## Matching a wanted minimum direct gap in ZnO (wurtzite) by changing the pressure

For ZnO (wurtzite), I look for the pressure at which the minimum direct gap comes to 0.722 eV, within 0.004 eV, using LDA in PySCF. For the structures, I rely on relaxations done with PBEsol before the present calculations. I can run the calculations at 0, 2, 4, 6 and 8 GPa and at no other settings.

The first result, at 0 GPa, is 0.698 eV.

A value below the target came from the very first run, which used an extreme setting. Only the settings on the opposite side are left, and 2 GPa is tried next, giving 0.721 eV.

So 2 GPa does it, with 0.721 eV, after two runs.